**A search by ionisation energy among films that contain tellurium**

Which of 11 films that contain tellurium has an ionisation energy of 6.23 eV, within 0.06 eV? We calculate the ionisation energy with PBEsol in VASP 6.6.1, one candidate at a time.

We know the band gap of each candidate from earlier calculations, and the table shows these values.

```json
[
  {"candidate": "Mg4TeSe3(010)", "crystal structure": "Cm", "film": "4.3 Å", "band gap (eV)": 3.0},
  {"candidate": "GeTe(001)", "crystal structure": "rock salt", "film": "10.7 Å", "band gap (eV)": 0.5},
  {"candidate": "Sn2Pb3Te3Se2(010)", "crystal structure": "Imm2", "film": "6.3 Å", "band gap (eV)": 0.7},
  {"candidate": "In4Te3O3(010)", "crystal structure": "Cm", "film": "8.3 Å", "band gap (eV)": 0.8},
  {"candidate": "AgBiTeO(100)", "crystal structure": "P4/nmm", "film": "8.1 Å", "band gap (eV)": 0.3},
  {"candidate": "Hg2TeSe(11-20)", "crystal structure": "P3m1", "film": "11.2 Å", "band gap (eV)": 0.5},
  {"candidate": "Cd2Hg2Te3Se(11-20)", "crystal structure": "P3m1", "film": "9.1 Å", "band gap (eV)": 1.1},
  {"candidate": "BaLiTeF(100)", "crystal structure": "P4/nmm", "film": "4.5 Å", "band gap (eV)": 2.2},
  {"candidate": "BiSbTe2S(010)", "crystal structure": "Cm", "film": "8.4 Å", "band gap (eV)": 0.5},
  {"candidate": "ZnTe(10-10)", "crystal structure": "P6_3mc", "film": "11.1 Å", "band gap (eV)": 1.3},
  {"candidate": "Zn5TeS4(100)", "crystal structure": "I-4m2", "film": "5.9 Å", "band gap (eV)": 1.3}
]
```

Earlier results for films that contain tellurium guide the search. In these crystals, the ionisation energy is mostly higher when the band gap is larger.

We begin with BaLiTeF(100) and obtain 4.84 eV. A larger band gap should raise the value, so we try Mg4TeSe3(010) (3.0 eV) and find 6.20 eV. That matches the target of 6.23 eV, and the search stops after two runs.